Thickness of a film with (001) faces required for a target band gap in KF (rock salt)

At which thickness of a film with (001) faces does the band gap of KF (rock salt) come to 5.186 eV, within 0.010 eV? Calculations with PBE+D4 in CP2K 2026.2 are used to answer this. All structures had previously been relaxed with PBEsol. No runs can be made at settings other than 5.3, 10.6, 16 and 21.3 Å.

The search begins at 10.6 Å, which gives 5.331 eV. Too high so far. To find out which way to go, a second run is made at 21.3 Å, with the result 5.371 eV. The previous step went in the wrong direction, so 5.3 Å is tried instead, with the result 5.179 eV. With this result the target of 5.186 eV is met within the tolerance, after three runs in total.